Our goal is a crystal with a band gap of 1.08 eV, allowing 0.04 eV either way. There are 8 crystals of space group I4_1md to choose from, and each calculation, done with PBE in FLEUR MaX-R8.1, covers one of them. Keep in mind that the geometries come from an earlier relaxation with PBEsol. For every candidate the mean atomic mass is already known. Here it is:

```
candidate  mean atomic mass (u)
TaAs                     127.94
WSiO4                     45.99
TiWN                      81.90
NbN                       53.46
ZrHfO4                    55.62
NbP                       61.94
NbAs                      83.91
NbNO                      40.97
```

Among crystals of space group I4_1md, a higher mean atomic mass has mostly gone with a smaller band gap in earlier results, which tells us where to look. We start with NbP, which gives 0.00 eV. Being below the target, the result points to a lower mean atomic mass. For WSiO4 (mean atomic mass 45.99 u), the calculation gave 0.31 eV. This is too low, so a crystal with a lower mean atomic mass is chosen next: NbNO, with a mean atomic mass of 40.97 u. It gives 1.10 eV. That matches the target of 1.08 eV, so the search ends with this crystal.